**The volume per atom of crystals of four elements and the closest match to a target**

Which of 15 crystals of four elements has a volume per atom of 11.7 Å³, within 0.7 Å³? The volume per atom is calculated with r2SCAN in VASP, one candidate at a time. The table lists the known mean atomic mass of every candidate.

```
candidate            mean atomic mass (u)
SrCaTi2O6 (P4/mmm)                  31.94
CaSn2PbO6 (P4/mmm)                  58.07
HfSi2GeO8 (P3m1)                    36.27
Li2VWO4 (P-1)                       39.08
Mg2ZnCdTe4 (Cm)                     92.10
LaFe3B4O12 (R32)                    27.08
AlInSbP (R3m)                       73.63
MgScTaAs (Pmmn)                     81.28
CaHfPb2O6 (P4mm)                    72.90
TaNbW2Si5 (Cm)                      86.88
Hf8Al4CN3 (P-3m1)                   99.37
Ge4TeSeS2 (Pmmm)                    70.15
Tl2CdSe2O6 (R-3m)                   70.46
LaFeBi2O6 (R3)                      70.87
Fe4Co2SiGe (Pmn2_1)                 55.25
```

For crystals of four elements, earlier results link a higher mean atomic mass to a larger volume per atom in most cases. The choice of the next candidate follows this trend.

The search starts with Li2VWO4, which gives 8.6 Å³.

Since the value lies below the target, CaSn2PbO6 is chosen next for its higher mean atomic mass of 58.07 u. It yields 13.3 Å³.

By a linear estimate, the target lies at a mean atomic mass of about 51.61 u. The next candidate is Fe4Co2SiGe, nearest at 55.25 u, with a result of 11.2 Å³.

With 11.2 Å³, Fe4Co2SiGe meets the target of 11.7 Å³ after three runs.